For BaReO3 (P6_3mc) I wanted the biaxial strain in the (0001) plane at which the strain normal to the plane reaches -0.3 %, within 0.1 %. I searched for it with PET-OMAD-S calculations in UPET. The settings are limited to -2, -1, +1 and +2 %, so any run has to use one of them.

I started at +2 %, which gave -0.6 %. The value so far is too low. Since a crystal that is stretched in a plane usually gets thinner across it, I moved to +1 %, which gave -0.3 %. Since this lies within the tolerance, no further runs were needed. The search took two runs in total.